Which of 10 crystals that contain carbon has a Debye temperature of 265.53 K, within 20.00 K? The Debye temperature is calculated for one candidate at a time with MACE-MPA-0 in MACE 0.3.16. Candidates and their volume per atom, from prior calculations:

| candidate | volume per atom (Å³) |
|---|---|
| Zr6CO (P312) | 18.668 |
| HfTi2CN2 (I4mm) | 10.592 |
| Ti2NbCN2 (P3m1) | 10.169 |
| ZnHgC2O6 (R-3) | 11.242 |
| Hf6CN5 (C2/m) | 11.737 |
| TiTa2NbV2C4 (Pm) | 11.887 |
| Ta3AlC4 (C2/m) | 10.937 |
| Ta2V2CN3 (C2/m) | 9.893 |
| GeSn3C2 (Cm) | 20.011 |
| HfC (rock salt) | 12.573 |

Among crystals that contain carbon, a larger volume per atom mostly goes with a lower Debye temperature, according to earlier results. The search uses this.

Starting with Ti2NbCN2 gives a Debye temperature of 778.29 K. The result exceeds the target. Next is a crystal with a larger volume per atom, GeSn3C2 (20.011 Å³), which gives 266.69 K. It matches the target of 265.53 K. Search complete after two runs.